Calculations with LDA+SOC, run in GPAW 26.7.0, are used here to find which of 13 crystals that contain zinc has a band gap of 1.2 eV, within a tolerance of 0.1 eV, testing one candidate at a time. These calculations start from structures that had already been relaxed, using PBEsol rather than the method applied here.

The mean atomic mass needs no new calculation, since it is known for every candidate. Here it is.

| candidate | mean atomic mass (u) |
|---|---|
| CaZnTeSe (P3m1) | 78.0 |
| MgZnCd2Se4 (Pm) | 78.8 |
| Zn3TeSe2 (I-4m2) | 80.3 |
| MgZnTeSe (P3m1) | 74.1 |
| Zn3CdS4 (Pm) | 54.6 |
| ZnSn3S4 (Pm-3m) | 68.7 |
| HfZn2 (cubic Laves) | 103.1 |
| Zn2PdPt (Pmmm) | 108.1 |
| ZnCdTeSe (P3m1) | 96.1 |
| ZnBeTeSe (P3m1) | 70.2 |
| Zn3Te2S (P3m1) | 80.6 |
| ZnSiAs2 (I-42d) | 60.8 |
| ZnSiP2 (I-42d) | 38.9 |

Previous results for crystals that contain zinc point to a pattern. Those with a higher mean atomic mass tend to have a smaller band gap, and this pattern steers the search. The first candidate is Zn2PdPt, whose band gap comes out at 0.0 eV. Too low, so we move to a lower mean atomic mass. The choice is ZnSn3S4, whose mean atomic mass is 68.7 u, and its result is 0.0 eV. This is too low, so the next candidate should have a lower mean atomic mass: ZnSiP2, with 38.9 u. It gives 1.2 eV. The value now falls within the accepted range around the target, so this is the crystal the search was after.